The aim was a birefringence of 0.06 for ZrSi2N4 (R3m), within 0.01, by varying the biaxial strain in the (0001) plane. Calculations used PBEsol in the unnamed code. Only 0, +1.2, +2.4 and +3.6 % are available as settings for the runs.

We started at 0 %. This gives 0.28. The result of the first run was too high. That run used a setting at the end of the range, so only one side was left to search. With +2.4 %, the value was 0.13.

A straight line through the last two runs points to about +3.5 %. The run at +3.6 %, the nearest setting, gives 0.06. The result is close enough to 0.06, so no further runs were needed.